At which biaxial strain in the (001) plane does the strain normal to the plane of WMo (Cmme) reach 1.6 %, within 0.2 %? Calculations with LDA in SIESTA 5.4.2 answer this. Calculations are available only at -1.6, -0.8, +0.8 and +1.6 %.

The search starts at -0.8 %. This gives 0.7 %. The result so far was too low. Since a crystal that is stretched in a plane usually gets thinner across it, the next run used -1.6 %. It gave 1.5 %. This is close enough to the target. The search took two runs in all.